A search is made among 9 films with (110) faces for an electron affinity of 2.601 eV, within 0.080 eV. One candidate at a time is calculated, with PBE+D4 in VASP. Structures were relaxed beforehand with PBEsol, not with the method used here. The candidates and their band gap, taken from earlier calculations:

| candidate | crystal structure | film | band gap (eV) |
|---|---|---|---|
| CaSO4(110) | F-43m | 9.0 Å | 4.0 |
| In2SbP(110) | – | 8 Å, Sb at the surface | 0.5 |
| GaP(110) | – | 10 Å, P at the surface | 0.9 |
| In2AsN(110) | – | 9 Å, N at the surface | 0.2 |
| GaN(110) | – | 11 Å, Ga at the surface | 1.6 |
| Ga5B2N7(110) | – | 11 Å, B at the surface | 1.3 |
| AlN(110) | rock salt | 22.9 Å | 1.3 |
| Rb2IBr(110) | P4/mmm | 10.6 Å | 4.1 |
| CdSe(110) | zinc blende | 12.9 Å | 1.2 |

Earlier results for films with (110) faces show that those with a larger band gap mostly have a smaller electron affinity. This was used to guide the choice. The first candidate is In2SbP(110), with an electron affinity of 3.706 eV. Since the last value exceeds the target, a candidate with a larger band gap is chosen. GaN(110) (1.6 eV) gives 4.176 eV. The result for GaN(110) moved away from the target, against the rule of thumb. So the band gap is not all that counts. The search continues. To bring the result down, CaSO4(110) is calculated next, with a larger band gap of 4.0 eV. It gives 2.615 eV. This crystal is the one sought, and the search ends.